At which biaxial strain in the (0001) plane does the density of ZrHfTeSe3 (P3m1) reach 6.59 g/cm³, within 0.01 g/cm³? Calculations with r2SCAN+D3(BJ) in VASP answer this. We can run at -0.5, 0, +0.5 and +1 % and at no other setting.

First result: 6.49 g/cm³, at +1 %. With the value too low and given that stretching a crystal usually lowers its density, the search continues at 0 %: 6.59 g/cm³. After two runs, 0 % gives 6.59 g/cm³, which meets the target.